PBEsol calculations in the unnamed plane-wave code, one candidate at a time, seek a formation energy of -0.173 eV/atom (within 0.020 eV/atom) among 11 crystals with the Heusler structure that contain molybdenum. Earlier calculations give the following values of mean nearest-neighbour distance for the candidates:

| candidate | mean nearest-neighbour distance (Å) |
|---|---|
| ZrNbMo2 | 2.808 |
| TaWMo2 | 2.742 |
| TiTaMo2 | 2.740 |
| Ti2AlMo | 2.723 |
| Ti2PtMo | 2.690 |
| Ta2HgMo | 2.829 |
| Ta2CdMo | 2.824 |
| Ta2ZnMo | 2.755 |
| LiTa2Mo | 2.743 |
| Mo2SiGe | 2.647 |
| TaW2Mo | 2.749 |

Among crystals with the Heusler structure that contain molybdenum, those with a larger mean nearest-neighbour distance have mostly had a higher formation energy in earlier results, and the choice of candidates follows this. Starting with Ta2CdMo gives 0.272 eV/atom. To bring the value down, Ti2PtMo with a smaller mean nearest-neighbour distance (2.690 Å) is calculated next: -0.669 eV/atom. A linear estimate from the last two results places the target near a mean nearest-neighbour distance of 2.761 Å. The closest remaining candidate is Ta2ZnMo, at 2.755 Å, giving 0.055 eV/atom. By a straight line through the last two results, the target lies at a mean nearest-neighbour distance of about 2.735 Å. TiTaMo2 (2.740 Å) is nearest and yields -0.124 eV/atom. Too high. Next is Ti2AlMo, whose mean nearest-neighbour distance is smaller at 2.723 Å, giving -0.318 eV/atom. Search ended without a match after five runs. From the results and the search rule, the wanted crystal should have a mean nearest-neighbour distance between 2.723 Å and 2.740 Å, but no untried candidate falls in that range. Closest result: TiTaMo2, at -0.124 eV/atom.